## Exercise: finding a target density among crystals of space group P4/mmm that contain oxygen

We search 12 crystals of space group P4/mmm that contain oxygen for a density of 6.730 g/cm³, with a tolerance of 0.200 g/cm³, calculating one candidate at a time with PET-OMAD-S+D3(BJ) in UPET 0.3.1. The table below lists the mean atomic mass of each candidate, which is already known.

| candidate | mean atomic mass (u) |
|---|---|
| BaSr2Sn3O9 | 54.18 |
| Ba2TiSnO6 | 53.72 |
| Ba2HfPbO6 | 75.63 |
| Ca2ZrTiO6 | 31.52 |
| Sr2SO | 55.82 |
| Ba2HfTiO6 | 59.70 |
| Zr3HfO8 | 48.35 |
| LaLuAl2O6 | 46.38 |
| Ba2ZrPbO6 | 66.91 |
| TaAlPb2O6 | 71.83 |
| Sr2TiSnO6 | 43.78 |
| BaSrZr2O6 | 50.34 |

To guide the choice, we rely on earlier results for crystals of space group P4/mmm that contain oxygen: where the mean atomic mass is higher, the density is mostly higher as well.

The search begins with BaSrZr2O6, for which the result is 5.935 g/cm³. To bring the value up, we pick a crystal with a higher mean atomic mass: BaSr2Sn3O9, at 54.18 u. This gives 6.745 g/cm³. That matches the target of 6.730 g/cm³ within the tolerance, and the search is complete after two runs.